There are 9 crystals that contain gallium to choose from, and the aim is a band gap of 0.4 eV, within 0.1 eV. Each candidate's band gap is computed separately at the PBE+D3(BJ) level in Quantum ESPRESSO 7.5. Before these calculations, the structures were relaxed using LDA. The following table lists the known mean atomic mass of all candidates.

| candidate | structure | mean atomic mass (u) |
|---|---|---|
| Ga4InN5 | R3m | 46.37 |
| Ga2AsP | R3m | 61.34 |
| Ga4InP5 | R3m | 54.86 |
| Ga2In4As3P3 | Cm | 76.37 |
| GaInS3 | Cm | 56.14 |
| GaInSe3 | Cm | 84.29 |
| GaIn2AsP2 | Imm2 | 72.71 |
| Ga2GeTe | R3m | 84.92 |
| Ga4InAs5 | R3m | 76.83 |

The choice is guided by earlier results for crystals that contain gallium, in which the band gap is mostly smaller where the mean atomic mass is higher.

The first candidate is GaIn2AsP2, whose band gap comes out at 0.7 eV.

The value lies above the target, and Ga2GeTe, whose mean atomic mass of 84.92 u is higher, is tried next. The result is 0.0 eV.

On a linear estimate from the last two results, the target corresponds to a mean atomic mass of roughly 77.94 u. The closest remaining candidate is Ga4InAs5, at 76.83 u, which yields 0.2 eV.

Being too low, the result points towards a lower mean atomic mass. The choice falls on Ga2In4As3P3 (76.37 u), which gives 0.4 eV.

At 0.4 eV, the result for Ga2In4As3P3 meets the target, and the search is complete after four runs.